The question here is which of 11 crystals of space group R-3m that contain silicon has an elastic constant C12 of 136.83 GPa, within 2.00 GPa. The elastic constant C12 is calculated one candidate at a time with MACE-MPA-0 in MACE. From previous calculations, the formation energy is known for all of the candidates. These values are collected in the table.

| candidate | formation energy (eV/atom) |
|---|---|
| Ni3PtSi8 | -0.348 |
| Co3Ru2Si10 | -0.395 |
| Co3Ni2Si10 | -0.445 |
| VNiSi4 | -0.236 |
| CoNi4Si10 | -0.389 |
| Si5PbN8 | -0.437 |
| Si5CN8 | -0.374 |
| FeNiSi4 | -0.353 |
| CoNi2RuSi8 | -0.393 |
| CoRuSi4 | -0.364 |
| TiNiSi4 | -0.336 |

Among crystals of space group R-3m that contain silicon, the elastic constant C12 has mostly been found to decrease as the formation energy becomes higher in earlier results, so this helped decide which candidate to try next.

For the first candidate, FeNiSi4, the calculated elastic constant C12 is 117.70 GPa. The result lies below the target, so Co3Ru2Si10 is tried next, as its formation energy is lower (-0.395 eV/atom). It gives 143.63 GPa. A linear estimate points to a formation energy of about -0.384 eV/atom. Among the remaining crystals, CoNi4Si10 is closest (-0.389 eV/atom). For it, 136.86 GPa is found. The result is within the tolerance, which means this crystal is the answer, found after three runs.